I ask at which strain along [0001] under uniaxial stress the minimum direct gap of LiHO (R3m) reaches 5.610 eV, within 0.008 eV, and answer this with r2SCAN calculations in the unnamed code. Only the settings -4.5, -3, -1.5 and 0 % could be computed, so the answer has to be chosen from among them.

A first calculation at 0 % results in 5.593 eV. My first result, obtained at one limit of the settings, was below the target. With only one direction left to explore, I ran -3 % next and obtained 5.665 eV. With the target bracketed by -3 % and 0 %, I try -1.5 %, which lies between the two, and find 5.632 eV. I end this search without a suitable setting. The target of 5.610 eV falls between the results of the neighbouring settings -1.5 % and 0 %, and both lie outside the tolerance. The better of them is 0 %, giving 5.593 eV. A straight-line estimate between them puts the target near -0.7 %.